This search looks for the biaxial strain in the (001) plane that gives TiSiO4 (Cmmm) a maximum zone-centre phonon frequency without LO shift of 935.8 cm⁻¹ ± 3.0 cm⁻¹. The runs are made with rigid-ion Morse in LAMMPS 22 Jul 2025. Runs are possible only at -2, -1, 0, +1 and +2 %.

The search begins at 0 %, which gives 953.2 cm⁻¹.
The value is too high. A single run gives no direction, so the next try is at -1 %. The result is 971.6 cm⁻¹.
Joined by a straight line, the last two runs reach the target at about +0.9 %. So the next run is at +1 %, the nearest setting available. It gives 936.9 cm⁻¹.
This is within the tolerance. The search ends.

The runs, in the order in which they were made, are as follows.

```
strain (%),"max. phonon at Γ, no LO shift (cm⁻¹)"
0,953.2
-1,971.6
1,936.9
```